### Finding the share of Sc replaced by Ga for a target density in Sc3AlN4 (C2/m)

The question is at which share of Sc replaced by Ga the density of Sc3AlN4 (C2/m) reaches 4.8 g/cm³, within 0.1 g/cm³. Calculations with SevenNet-l3i5 in SevenNet answer it. Calculations are available only at 0, 33.3, 66.7 and 100 %.

The search starts at 66.7 %. The result is 5.6 g/cm³. The result is above the target. A single run gives no direction. So a second run follows at 0 %, and it gives 4.2 g/cm³. A straight line through the last two runs reaches the target at about 29 %. The nearest available setting is 33.3 %. It gives 4.8 g/cm³. This is within the tolerance of the target. The search stops here.